# Searching crystals that contain calcium for a target maximum zone-centre phonon frequency without LO shift

Goal: a maximum zone-centre phonon frequency without LO shift of 822 cm⁻¹ ± 40 cm⁻¹ among 11 crystals that contain calcium. Candidates are calculated one by one (MACE-MPA-0, MACE 0.3.16).

Each candidate's bulk modulus, taken from earlier calculations, is listed below.

| candidate | structure | bulk modulus (GPa) |
|---|---|---|
| BaCaHf2O6 | Pmm2 | 144 |
| CaEu | WC type | 15 |
| CaZrAl2O6 | P4/mmm | 189 |
| CaTiTeO2 | P4/mmm | 78 |
| Ca2MgOsO6 | Fm-3m | 132 |
| CaZrB4C4 | P4/m | 206 |
| SrCaZr2O6 | Cmmm | 149 |
| Ca4AlGa3Si4H4 | P3m1 | 60 |
| SrCaVO4 | I4mm | 126 |
| SrCaPt3O8 | R3m | 112 |
| Ca2GaAgTe4 | I-42m | 30 |

The choice is guided by earlier results for crystals that contain calcium: a higher bulk modulus mostly means a higher maximum zone-centre phonon frequency without LO shift.

First: SrCaPt3O8, giving 560 cm⁻¹.

Below the target, so a higher bulk modulus is needed: SrCaZr2O6, at 149 GPa, gives 730 cm⁻¹.

A linear estimate places the target near a bulk modulus of 169 GPa. Of the remaining candidates, CaZrAl2O6 (189 GPa) is closest and yields 818 cm⁻¹.

The result meets 822 cm⁻¹ within the tolerance, and this crystal is the one looked for.